## Search among crystals of space group R-3m that contain selenium for a target density

We have been working through 11 crystals of space group R-3m that contain selenium to find one with a density of 8.623 g/cm³, within 0.100 g/cm³, by calculating the density of each candidate in turn with PBEsol in VASP. For each candidate we already had the mean atomic mass, as shown in the following table.

| candidate | mean atomic mass (u) |
|---|---|
| Bi4Se3 | 153 |
| Sr2SeS | 72 |
| Cd2SnSe3 | 97 |
| SnSe2 | 92 |
| TlBiSe2 | 143 |
| Sb2Se3 | 96 |
| LiBiSe2 | 93 |
| Bi2Se3 | 131 |
| Bi2Te2Se | 150 |
| Sn3Pb5Se8 | 126 |
| CdSe2 | 90 |

For crystals of space group R-3m that contain selenium, previous results indicate that the density tends to be higher where the mean atomic mass is higher, and the choice of the next candidate followed this trend.

Our starting point was LiBiSe2, for which the calculation gave 6.633 g/cm³. With the value below the target, we moved to TlBiSe2, whose mean atomic mass of 143 u is higher, and found 8.235 g/cm³. This is too low, so we turned next to a crystal with a higher mean atomic mass, namely Bi4Se3, whose mean atomic mass is 153 u. It gave 8.592 g/cm³. With this result the sought crystal had been found, and no further candidates were examined.